Finding the biaxial strain in the (10-10) plane at which AlN (P6_3/mmc) reaches a set in-plane stress

Target: an in-plane stress of 3.84 GPa, within 0.40 GPa, for AlN (P6_3/mmc). Setting varied: biaxial strain in the (10-10) plane. Method: SevenNet-l3i5 in SevenNet 0.13.0. The accessible settings are limited to -1.5, -0.75, +0.75 and +1.5 %.

Run one, at -0.75 %: -2.06 GPa. The value so far is too low. Since more stretching needs more tensile stress, the next run uses +0.75 %, which gives 1.94 GPa. Drawing a straight line through the last two points puts the target near +1.46 %. At +1.5 %, the nearest available setting, the value is 3.79 GPa. The result lies close enough to 3.84 GPa, within the tolerance, and the search is complete.

The runs, in the order performed, are as follows.

```
strain (%)  in-plane stress (GPa)
-0.75                       -2.06
0.75                         1.94
1.5                          3.79
```